# Cu2HgSnSe4 (I-42m): reaching a target lattice parameter a by varying the share of Se replaced by S

The lattice parameter a of Cu2HgSnSe4 (I-42m) depends on the share of Se replaced by S. We look for the share of Se replaced by S that gives 5.6162 Å, within 0.0100 Å. For this we run PBEsol calculations in GPAW 26.7.0. The runs are limited to 0, 25, 50, 75 and 100 %.

We start at 50 %. The result is 5.6815 Å.
The result is above the target. We do not yet know the direction. A second run at 100 % gives 5.5510 Å.
Draw a straight line through the last two results. It meets the target near 75 %. The closest setting we can use is 75 %, which gives 5.6165 Å.
The value lies within the tolerance. We stop after three runs.